Problem: at which biaxial strain in the (001) plane does the density of BP (zinc blende) reach 2.88 g/cm³, within 0.01 g/cm³? I answer this with PBEsol calculations in VASP 6.6.1. Only the following settings can be computed: -3, -1.5, 0, +1.5 and +3 %.

I start at 0 %, which gives 3.00 g/cm³. The result is too high. I know that stretching a crystal usually lowers its density, so the next setting is +1.5 %. It gives 2.94 g/cm³. From the last two points, a straight line gives roughly +3.0 %. The closest setting I can use is +3 %, and it gives 2.87 g/cm³. With this I have met the target of 2.88 g/cm³ after three runs.